Looking through crystals that contain germanium for a set minimum direct gap

Here are 12 crystals that contain germanium. We want one whose minimum direct gap comes to 0.97 eV, within 0.10 eV. Candidates are calculated one after another with LDA in GPAW. A separate method, PBEsol, was used to relax the structures first. For every candidate, the mean atomic mass is already known:

| candidate | structure | mean atomic mass (u) |
|---|---|---|
| Li4GeO4 | P-1 | 18.27 |
| GeSnO4 | P2_1/c | 42.56 |
| HfSi2GeO8 | I-4m2 | 36.27 |
| SiGeO4 | P2_1 | 27.45 |
| Zn2SiGeN4 | Pc | 35.94 |
| Ge4SnTe5 | Cm | 104.72 |
| Si5Ge | P3m1 | 35.51 |
| SiGe3O8 | P2/m | 31.16 |
| GeTeO4 | Cmmm | 44.04 |
| Cd4SiGeO8 | I-4 | 48.45 |
| Ti4PdPt3Ge4 | P-43m | 97.80 |
| Zn4SiGeO8 | P3m1 | 35.02 |

In earlier results for crystals that contain germanium, those with a higher mean atomic mass mostly had a smaller minimum direct gap. This rule shapes which candidate comes next.

The search opens with Li4GeO4. Its minimum direct gap is 4.18 eV.

This is above the target. A candidate with a higher mean atomic mass should help, and Ti4PdPt3Ge4 has one, at 97.80 u. Its result is 0.85 eV.

This is below the target. A candidate with a lower mean atomic mass should help, and Cd4SiGeO8 has one, at 48.45 u. Its result is 1.28 eV.

What the search needed was a crystal with a mean atomic mass between 48.45 u and 97.80 u. Both the results so far and the rule guiding the search point to that range. Among the candidates not yet tried, none lies inside it. Ti4PdPt3Ge4 came nearest, with 0.85 eV.